Among 9 crystals that contain lead, one with a shear modulus of 80.81 GPa (tolerance 2.00 GPa) is sought. Candidates are calculated one by one using PET-MAD-S 1.6 in UPET. Table of mean nearest-neighbour distances for all candidates, taken from earlier calculations:

| candidate | structure | mean nearest-neighbour distance (Å) |
|---|---|---|
| Cs2Pb2Br3Cl3 | Amm2 | 3.0546 |
| AlPd3Pb2 | R-3m | 2.7494 |
| Si7Pb | I-42m | 2.3981 |
| CaAl4PbSe8 | P422 | 2.5118 |
| CaAl4PbS8 | P422 | 2.3749 |
| SiGePb2O8 | C2/m | 1.8766 |
| Si5GePbC5 | Cm | 1.9587 |
| Pb6Te3Se2S | Cm | 3.1081 |
| MgPb2S3 | P-3m1 | 2.8457 |

Among crystals that contain lead, a larger mean nearest-neighbour distance has mostly gone with a lower shear modulus in earlier results, and the search uses this to choose the next candidate. First candidate: MgPb2S3. Calculated shear modulus: 32.08 GPa. The value falls short of the target. Next is CaAl4PbS8, which has a smaller mean nearest-neighbour distance (2.3749 Å). Result: 24.94 GPa. The result for CaAl4PbS8 moved away from the target, against the rule of thumb. Mean nearest-neighbour distance is therefore not the only factor. The search continues. Since the result is below target, SiGePb2O8 is chosen for its smaller mean nearest-neighbour distance of 1.8766 Å. It gives 80.88 GPa. The value agrees with 80.81 GPa within tolerance, which identifies this crystal as the one being searched for.